For In3Ni2 (P-3m1), a mean nearest-neighbour distance of 2.5957 Å is wanted, with a tolerance of 0.0020 Å. The pressure is changed from run to run, and the mean nearest-neighbour distance is calculated each time with PBEsol in VASP. For this question, the settings at which runs can be carried out are 0, 3, 6 and 9 GPa, and no others.

First, the calculation is run at 9 GPa, giving 2.5658 Å.

So far the result is too low. It is known that pressure usually brings the atoms closer together. Accordingly, 6 GPa is tried next, and 2.5814 Å is obtained.

If a straight line is drawn through the last two results, the target is reached at about 3.3 GPa. The run is made at the nearest available setting, 3 GPa, and gives 2.5965 Å.

The difference from the target, 2.5957 Å, is now within the tolerance, so the search can be ended.